Question: which biaxial strain in the (11-20) plane brings the density of TiO2 (P6_222) to 2.325 g/cm³, within 0.004 g/cm³? Method: PBEsol in VASP 6.6.1. Calculations can be run at -4.5, -3, -1.5 and 0 % and at no other settings.

The search starts at 0 %. The result there is 2.243 g/cm³. A value that is too low calls for a change of setting. It is known that stretching a crystal usually lowers its density. This points to −3 %. With −3 %, the value is 2.294 g/cm³. The next setting comes from a straight line through the last two runs, which gives about −4.8 %. The nearest available choice is −4.5 %. The run there gives 2.324 g/cm³. The search ends here, after three runs. The result is within the tolerance.